Target: a band gap of 1.2 eV, within 0.1 eV. Candidates: 14 films that contain aluminium. Method: r2SCAN in VASP 6.6.1, one candidate per run.

Values of mean nearest-neighbour distance for each candidate, from earlier calculations, are listed below.

```
candidate         crystal structure    film  mean nearest-neighbour distance (Å)
Al4SbAsP2(11-20)                R3m   6.1 Å                                 2.39
Al4SbAs2P(11-20)               P3m1  10.2 Å                                 2.43
AlInAs2(11-20)                 P3m1   4.1 Å                                 2.45
AlInO3(11-20)                   R3m   8.1 Å                                 1.89
Sc2AlN3(001)                   C2/m   5.9 Å                                 1.95
Nb3Al8(100)                    C2/m   4.6 Å                                 2.66
Al4AsP3(010)                     Cm   3.9 Å                                 2.30
GaAlN2(100)                  Pca2_1  13.6 Å                                 1.86
AlAs(110)               zinc blende  14.1 Å                                 2.44
CaAl2O4(010)                 P2_1/m   9.4 Å                                 1.93
Al4As3P(010)                     Cm   7.9 Å                                 2.38
Al2AsP(110)                  Pmn2_1   3.4 Å                                 2.31
AlGaInAs3(11-20)               P3m1   6.2 Å                                 2.47
AlGa3As3P(010)                   Cm   4.0 Å                                 2.35
```

Among films that contain aluminium, a larger mean nearest-neighbour distance has mostly been found together with a smaller band gap in earlier results. This trend is used to select candidates.

Starting with Al4SbAs2P(11-20), the result is 1.4 eV. Since the value is above the target, AlGaInAs3(11-20) is chosen next for its larger mean nearest-neighbour distance of 2.47 Å. It yields 0.7 eV. The result falls short of the target. The next candidate has a smaller mean nearest-neighbour distance: AlAs(110) (2.44 Å), which gives 1.2 eV. With this result the target of 1.2 eV is met. This is the crystal sought.